Screening crystals that contain gallium for a target value of the Young's modulus

From 11 crystals that contain gallium, a crystal is to be identified whose Young's modulus is 82.6 GPa, within 5.0 GPa. The Young's modulus is obtained one candidate at a time from PET-OMat-S calculations in UPET.

For each candidate, the volume per atom has already been calculated. The values are as follows.

<table>
<tr><th>candidate</th><th>structure</th><th>volume per atom (Å³)</th></tr>
<tr><td>GaAuBi2</td><td>P3m1</td><td>33.6</td></tr>
<tr><td>Al2GaAsN2</td><td>Imm2</td><td>14.1</td></tr>
<tr><td>Ga2InAsP2</td><td>Imm2</td><td>23.5</td></tr>
<tr><td>Ga5In3Sb8</td><td>I-4m2</td><td>32.4</td></tr>
<tr><td>AlGaPN</td><td>Pmn2_1</td><td>15.7</td></tr>
<tr><td>Al2GaBN4</td><td>Ama2</td><td>9.6</td></tr>
<tr><td>Al3Ga3Sb4As2</td><td>Pc</td><td>28.0</td></tr>
<tr><td>AlGaFeF9</td><td>P3m1</td><td>13.6</td></tr>
<tr><td>GaCo4AuS8</td><td>F-43m</td><td>16.3</td></tr>
<tr><td>Sr2Al2GaGe</td><td>Pmm2</td><td>26.5</td></tr>
<tr><td>VGaSnC</td><td>P3m1</td><td>17.3</td></tr>
</table>

The choice is guided by earlier results for crystals that contain gallium: where the volume per atom is larger, the Young's modulus mostly takes a smaller value.

1. The first candidate is GaAuBi2, whose Young's modulus comes out as 9.7 GPa.
2. As the value falls short of the target, the next candidate should have a smaller volume per atom. This is Sr2Al2GaGe, at 26.5 Å³, which gives 84.0 GPa.

As this agrees with the target value of 82.6 GPa within the tolerance, this crystal is the one sought.